At which biaxial strain in its plane does the film height of In2TeSe (single layer) come to 5.394 Å, within 0.005 Å? We settle this by calculations with PET-OMat-S in UPET. Calculations are available only at the following settings: 0, +0.75, +1.5 and +2.25 %.

The first run, at 0 %, gives 5.454 Å. Starting at the limit of the range, the first run gave too high a value. The remaining settings all lie on one side of it. Of these, +1.5 % comes next. Its run gives 5.393 Å. With that, the target is met within the tolerance, and the search ends.